### Data for single layers: locating a given electron affinity

The aim is to find which of 9 single layers has an electron affinity of 5.21 eV, to within 0.10 eV. The electron affinity is calculated with PBE in GPAW 26.7.0, one candidate at a time. The structures used had previously been relaxed with rev-vdW-DF2. Earlier calculations provide the band gap of every candidate, as listed in the following table.

```
candidate	band gap (eV)
TlAuI4	0.71
Ge2PBr	1.20
GeC	2.14
GePbS3	2.24
BP	0.94
FeBr3	0.18
CoCl2	0.31
WSe2	1.64
GeI2	2.16
```

For single layers, previous results indicate that the band gap and the electron affinity tend to move in opposite directions, a larger band gap mostly accompanying a smaller electron affinity. The next candidate is chosen with this in mind.

First, GePbS3 is calculated, giving an electron affinity of 3.43 eV. The value is too low. A crystal with a smaller band gap is taken next, Ge2PBr (1.20 eV), and gives 4.27 eV. This is too low, so the next candidate has a smaller band gap: CoCl2, with 0.31 eV. It gives 5.84 eV. The last two results, taken on a straight line, point to a band gap of about 0.67 eV. Of those still untried, TlAuI4 (0.71 eV) lies closest, and it gives 5.24 eV. This is the crystal sought, as its value is close enough to 5.21 eV.